**Screening crystals that contain bismuth for a target maximum zone-centre phonon frequency without LO shift**

Which of 10 crystals that contain bismuth reaches a maximum zone-centre phonon frequency without LO shift of 343 cm⁻¹ within 10 cm⁻¹? We answer this by calculating each candidate in turn with LDA in GPAW 26.7.0. We start from the mean atomic mass, which the table gives for each candidate.

```
candidate     structure  mean atomic mass (u)
Ag3Bi        Cu3Au type                   133
Cs2RbBiF6         Fm-3m                    67
NaTi2BiO6          P4mm                    42
BaPb2Bi2          P-3m1                   194
GaInBiAs           P3m1                   117
Li2CuBi         Heusler                    72
CuBiPCl            P3m1                    85
ZnGaNiBi           P3m1                   101
MgCuBi     half-Heusler                    99
Cs2TlBiF6         Fm-3m                    79
```

The choice follows a trend in earlier results for crystals that contain bismuth: a higher mean atomic mass usually comes with a lower maximum zone-centre phonon frequency without LO shift. The first candidate is GaInBiAs, and its maximum zone-centre phonon frequency without LO shift comes out as 244 cm⁻¹. Since the value lies below the target, we choose a lower mean atomic mass and calculate MgCuBi (99 u), which gives 200 cm⁻¹. The result for MgCuBi moves away from the target, against the rule of thumb, so the mean atomic mass is not all that counts. The search goes on. Since the value lies below the target, we choose a lower mean atomic mass and calculate Li2CuBi (72 u), which gives 341 cm⁻¹. The search therefore ends with this crystal after three runs.